A search over films that contain nitrogen for a given ionisation energy

Which of these 11 films that contain nitrogen has an ionisation energy of 2.8 eV, within 0.1 eV? To find out, I calculate the ionisation energy for one candidate at a time with PBEsol in Quantum ESPRESSO 7.5.

We already have the mean nearest-neighbour distance of each candidate from earlier calculations. I have listed them here:

| candidate | crystal structure | film | mean nearest-neighbour distance (Å) |
|---|---|---|---|
| BaHfN2(11-20) | R3m | 5.5 Å | 2.12 |
| Ge2N2O(110) | Cmc2_1 | 19.7 Å | 1.78 |
| Si2GeN4(010) | P2_1/m | 4.5 Å | 1.70 |
| BN(110) | – | 8 Å, B at the surface | 1.51 |
| InAlN2(11-20) | R3m | 9.9 Å | 1.92 |
| GaN(110) | zinc blende | 4.8 Å | 1.87 |
| Zn2NCl(010) | Pna2_1 | 3.6 Å | 1.93 |
| LiSiNO(100) | Pca2_1 | 5.2 Å | 1.68 |
| Ga5In3Bi2N10(11-20) | – | 8 Å, Bi at the surface | 1.97 |
| YAlN2(11-20) | P3m1 | 8.6 Å | 1.98 |
| GaInN2(11-20) | – | 8 Å, In at the surface | 1.96 |

What helps here is that, for films that contain nitrogen, earlier results show a larger mean nearest-neighbour distance mostly going with a lower ionisation energy. I picked candidates on that basis.

1. I started with Si2GeN4(010), which gave 6.0 eV.
2. Since the result is above the target, I moved to a larger mean nearest-neighbour distance and took YAlN2(11-20) (1.98 Å), which gave 3.9 eV.
3. The value is too high, so the next choice was BaHfN2(11-20), whose mean nearest-neighbour distance is larger at 2.12 Å. It came out at 2.8 eV.

Since that is close enough to 2.8 eV, this crystal is the one the search was meant to find, and the search ends after three runs.